At which biaxial strain in the (10-10) plane does the volume per atom of WMoTe2S2 (P-6m2) reach 21.060 Å³, within 0.040 Å³? Runs with rev-vdW-DF2 in VASP answer this. Runs are restricted to -0.8, 0, +0.8 and +1.6 %, and the search is confined to these settings.

A first run at +0.8 % yields 21.578 Å³. It is known that stretching a crystal usually gives it more volume. Because the current value is too high, the next run used -0.8 % and obtained 21.058 Å³.

This is within the tolerance. The search is complete after two runs. An exact 21.060 Å³ would lie at roughly -0.794 %, interpolating between the runs.